Searching crystals with the spinel structure for a given formation energy

Which of the 10 crystals with the spinel structure has a formation energy of −2.5098 eV/atom, give or take 0.0800 eV/atom? I checked one candidate at a time with LDA calculations in SIESTA.

Earlier calculations already give the mean nearest-neighbour distance of every candidate, listed below.

| candidate | mean nearest-neighbour distance (Å) |
|---|---|
| Na2LiF4 | 1.967 |
| CuRh2Se4 | 2.403 |
| Co2CuS4 | 2.212 |
| LiAu2F4 | 1.986 |
| CuRh2S4 | 2.272 |
| NiRh2S4 | 2.198 |
| LiAg2F4 | 1.999 |
| LiCu2F4 | 1.944 |
| ZnAl2O4 | 1.905 |
| Ga2CdO4 | 2.019 |

Earlier results for crystals with the spinel structure show that those with a larger mean nearest-neighbour distance mostly have a higher formation energy as well, so I used that to guide the choice.

Starting with ZnAl2O4, I got a formation energy of −3.1709 eV/atom.

Since the result was too low, I moved to a crystal with a larger mean nearest-neighbour distance, Ga2CdO4 (2.019 Å), and got −2.0138 eV/atom.

Drawing a straight line through the last two points suggests a mean nearest-neighbour distance of roughly 1.970 Å. The closest remaining candidate is Na2LiF4, at 1.967 Å, which gave −2.5438 eV/atom.

Since this is within the tolerance, this crystal is the answer, found after three runs.